**Share of Zn replaced by Cd as a control on the lattice parameter c of ZnO (wurtzite)**

The target is a lattice parameter c of 5.22 Å for ZnO (wurtzite), within 0.02 Å. We calculate with HSE06 in the unnamed code to locate the share of Zn replaced by Cd that gives it. Runs are available at 0, 33.3, 50, 83.3 and 100 % and at no other setting.

At 33.3 %, the first calculation yields 5.35 Å. The value lies above the target. With only one run, the direction is unclear, so a second run at 0 % follows and gives 5.22 Å. The result lies within the tolerance, which ends the search after two runs.